Finding the biaxial strain in the (010) plane that gives Ge3Se4O2 (P1) a target electronic permittivity

The question addressed here is what biaxial strain in the (010) plane gives Ge3Se4O2 (P1) an electronic permittivity of 6.443, to within 0.010. Each step is a calculation with r2SCAN, carried out in the unnamed code. The available settings are limited to -2.4, -1.2, 0, +1.2 and +2.4 %.

A first calculation at +2.4 % returns 6.280.

An undershoot at the very first run, which used the outermost setting, leaves a single direction open. Moving one step in that direction, to 0 %, gives 6.382.

From a linear estimate the target should lie at roughly -1.4 %. The run is made at -1.2 %, the closest available setting, and returns 6.443.

The value is accepted, being within the tolerance, and the search ends.